The question considered here is which of 9 crystals with the wurtzite structure has an elastic constant C11 of 79.57 GPa, within 2.00 GPa. The elastic constant C11 is calculated for one candidate at a time with Stillinger-Weber in LAMMPS. Listed below is the volume per atom of each candidate, as found in earlier calculations.

```
candidate  volume per atom (Å³)
CdSe                       27.7
HgS                        25.1
ZnS                        19.7
HgSe                       28.1
ZnTe                       28.4
CdS                        24.8
GaN                        11.5
HgTe                       33.7
ZnSe                       22.8
```

The choice follows a trend seen in earlier results for crystals with the wurtzite structure, in which a larger volume per atom mostly goes with a lower elastic constant C11.

1. The first calculation concerns GaN, and the result is 353.47 GPa.
2. Being too high, this result points to a crystal with a larger volume per atom. The choice falls on HgTe (33.7 Å³), which yields 62.67 GPa.
3. Being too low, this result points to a crystal with a smaller volume per atom. The choice falls on ZnTe (28.4 Å³), which yields 79.41 GPa.

Its value lies within the tolerance, and this crystal is accordingly the one that was sought. The search required three runs.